**Search over pressure for a target maximum zone-centre phonon frequency without LO shift of Mg2Sn (antifluorite)**

It is to be determined at which pressure the maximum zone-centre phonon frequency without LO shift of Mg2Sn (antifluorite) is 223.40 cm⁻¹, with a tolerance of 1.00 cm⁻¹. PBEsol calculations in the unnamed code are used for this. For this question, results can be obtained at 0, 1, 2 and 3 GPa only.

A first run was made at 0 GPa, giving 215.49 cm⁻¹. The first run used an extreme setting and gave too low a value. The search can therefore proceed in one direction only, and 1 GPa is selected next. The result is 222.81 cm⁻¹. The result lies within the tolerance of the target, and no further runs are made. In total, two runs were required.